This search runs through 12 crystals that contain vanadium one at a time, calculating the shear modulus with PET-OMAD-S in UPET 0.3.1, until one gives 167.02 GPa within 4.00 GPa.

Previous calculations provide the following formation energy for the candidates.

| candidate | structure | formation energy (eV/atom) |
|---|---|---|
| TaNb2VC4 | I-4m2 | −0.577 |
| TiVW2N2 | Imm2 | −0.745 |
| VWSi4 | P4/mmm | −0.494 |
| TiVSi2Ge2 | F222 | −0.477 |
| NbVMo2 | P2/m | −0.063 |
| Ti2Ta2VC5 | R-3m | −0.783 |
| VZn3 | Cu3Au type | −0.071 |
| Ti4V3N7 | C2/m | −1.631 |
| VWSi3Ge | Amm2 | −0.392 |
| HfV4Si3 | I4/mcm | −0.491 |
| NbV2Si6 | C222 | −0.595 |
| TiVSi3Ge | C2 | −0.541 |

The choice of the next candidate follows a trend from earlier results for crystals that contain vanadium: where the formation energy is higher, the shear modulus is mostly lower.

First, NbVMo2 is calculated. Result: 58.64 GPa. This is too low, so the next candidate has a lower formation energy: Ti2Ta2VC5, with −0.783 eV/atom. It gives 172.13 GPa. The last two results define a straight line that reaches the target at a formation energy of about −0.751 eV/atom. The next candidate, TiVW2N2 (−0.745 eV/atom), gives 118.32 GPa. No match was found in this search. Based on the computed values and the rule used to pick candidates, the crystal sought should have its formation energy between −0.783 eV/atom and −0.745 eV/atom. The untried candidates all lie outside this range. Ti2Ta2VC5 came closest, with 172.13 GPa.